Which of these 16 crystals that contain bromine has a band gap of 0.95 eV, within 0.10 eV? The band gap is calculated with r2SCAN+rVV10 in the unnamed code, one candidate at a time. Here are the candidates together with their formation energy, as found in earlier calculations.

\begin{tabular}{lr}
\hline
candidate & formation energy (eV/atom) \\
\hline
Ti2BrN2Cl (Pmm2) & -1.82 \\
FeBr2 (CdI2 type) & -0.87 \\
MoTe4Br (P-1) & -0.34 \\
Cs2TiBr3Cl3 (R3m) & -2.10 \\
Ga2BrN (P-6m2) & -0.27 \\
SnSbBr (P3m1) & -0.22 \\
Sr5Br8Cl2 (P4/n) & -2.71 \\
Pb3I5Br (P3m1) & -1.04 \\
RbPb2AsBr2 (P-6m2) & -1.04 \\
ScPbAsBr2 (P-6m2) & -0.82 \\
SnPbBr4 (P4/nmm) & -1.00 \\
In2BrN (P-6m2) & -0.15 \\
Cd2AsBr (P3m1) & -0.45 \\
SnAsBr (P3m1) & -0.33 \\
SnH22C16Br6N2F2 (P-1) & -0.37 \\
PbSbS2Br (C2/m) & -0.69 \\
\hline
\end{tabular}

The choice here is guided by earlier results for crystals that contain bromine, where a higher formation energy has mostly come with a smaller band gap.

First up is Sr5Br8Cl2, with a result of 5.14 eV.

Too high. Moving to a higher formation energy, the next choice is SnH22C16Br6N2F2 (-0.37 eV/atom), which yields 2.48 eV.

Since the result is above the target, a crystal with a higher formation energy comes next. In2BrN, at -0.15 eV/atom, gives 0.00 eV.

The last two results, joined by a straight line, suggest a formation energy of about -0.23 eV/atom. Next is therefore SnSbBr, at -0.22 eV/atom, the nearest remaining candidate, giving 0.00 eV.

Too low. Moving to a lower formation energy, the next choice is MoTe4Br (-0.34 eV/atom), which yields 0.95 eV.

This is the crystal that was being looked for, so the search ends here.